# Finding a crystal with a wanted mean nearest-neighbour distance among crystals of space group P4/mmm

Which of these 11 crystals of space group P4/mmm reaches a mean nearest-neighbour distance of 2.79 Å, to within 0.03 Å? To find out, we run r2SCAN calculations in VASP 6.6.1, one crystal after another. The table below lists the mean atomic mass of each candidate, which is already known.

| candidate | mean atomic mass (u) |
|---|---|
| HfMoN2 | 76 |
| TaVRu2 | 109 |
| Ge4Te3Se | 94 |
| Cd3SnTe4 | 121 |
| Hg3SnTe2S2 | 130 |
| BaSrO4 | 48 |
| TaPd | 144 |
| Cs2HgPbBr6 | 115 |
| Cd2SeS | 84 |
| MnCoPd6 | 94 |
| Hf3SnPb2O9 | 81 |

The search draws on a trend seen in earlier results for crystals of space group P4/mmm: a higher mean atomic mass mostly comes with a larger mean nearest-neighbour distance.

We start with Cs2HgPbBr6, which gives 3.05 Å. That is too high, so we move to a crystal with a lower mean atomic mass: Ge4Te3Se, at 94 u. It gives 2.90 Å. A linear estimate from the last two results points to a mean atomic mass of roughly 79 u. We take Hf3SnPb2O9, at 81 u the nearest one left, and obtain 2.23 Å. Since we fell short, the next choice is Cd2SeS, with a higher mean atomic mass of 84 u. Its result is 2.79 Å. The result lies within the tolerance, which makes this crystal the answer.